Target: volume per atom of TiN (rock salt) equal to 9.56 Å³, within 0.01 Å³. The strain along [111] under uniaxial stress needed is found from PBE calculations in Quantum ESPRESSO 7.5. No settings other than -3.6, -2.4, -1.2 and 0 % can be run.

A first run at 0 % gives 9.58 Å³. Because stretching a crystal usually gives it more volume, and the value obtained so far is too high, the search was moved to −2.4 %. This run gave 9.47 Å³. The results at −2.4 % and 0 % bracket the target. −1.2 %, between them, gives 9.52 Å³. The search ends without a match. −1.2 % and 0 % are adjacent settings whose results bracket the target of 9.56 Å³, yet both fall outside the tolerance. 0 % comes closest, at 9.58 Å³. Linear interpolation between them gives about −0.4 % for the target.